## Films that contain aluminium: selection by electron affinity

Among 8 films that contain aluminium, one is sought whose electron affinity lies within 0.08 eV of 1.84 eV. The electron affinity is obtained candidate by candidate from HSEsol calculations in VASP. All structures used here had first been relaxed with PBEsol. The band gap of each candidate is known from earlier calculations and is listed below.

| candidate | crystal structure | film | band gap (eV) |
|---|---|---|---|
| AlN(110) | rock salt | 8.6 Å | 2.19 |
| Al2O3(0001) | R-3c | 4.3 Å | 4.92 |
| AlInSbAs(11-20) | R3m | 6.5 Å | 0.72 |
| AlBSbAs(11-20) | R3m | 7.7 Å | 1.20 |
| AlIn2AsP2(11-20) | P3m1 | 4.1 Å | 2.50 |
| ScAlN2(110) | P4/mmm | 4.3 Å | 2.11 |
| AlGa2SbAs2(11-20) | P3m1 | 8.3 Å | 1.42 |
| Al2AsP(100) | Pmn2_1 | 3.9 Å | 2.77 |

Among films that contain aluminium, a larger band gap has mostly gone with a smaller electron affinity in earlier results, and the choice is guided by this.

For Al2AsP(100), the first candidate, the electron affinity comes out at 3.59 eV. The value lies above the target, so Al2O3(0001), whose band gap of 4.92 eV is larger, is calculated next, giving 1.86 eV. The result falls within the tolerance of the target, so this is the crystal being sought.